## Strain along [100] under uniaxial stress as a control on the effective electron mass of WMo3O12 (Pm)

Using PBEsol in CP2K 2026.2, we searched for the strain along [100] under uniaxial stress giving an effective electron mass of 0.720 mₑ for WMo3O12 (Pm), to within 0.030 mₑ. Before these calculations, the crystal structures were relaxed with rev-vdW-DF2. The available runs covered -2.4, -1.2, 0, +1.2 and +2.4 % and no other settings.

The first run, at 0 %, gave 0.852 mₑ.

The value was above the target, and the direction was not yet known, so we tried +2.4 % next. This gave 1.128 mₑ.

A straight line through the last two runs reached the target at about -1.1 %. The nearest available setting was -1.2 %, which gave 0.717 mₑ.

This met the target of 0.720 mₑ within the tolerance after three runs in total.